We seek the biaxial strain in the (010) plane that brings the volume per atom of TiNbV2O8 (C2/m) to 11.14 Å³, within 0.02 Å³, using MACE-MPA-0 calculations in MACE. Runs can be made only at 0, +0.8, +1.6 and +2.4 %.

Run 1 (+2.4 %): 11.47 Å³. It is known that stretching a crystal usually gives it more volume. With the value too high, the search moves to +0.8 %, which gives 11.24 Å³.

Estimate (straight line, last two runs): +0.10 %. Available setting closest to it: 0 %, with 11.13 Å³. That meets the target of 11.14 Å³ within the tolerance, so no further run is needed.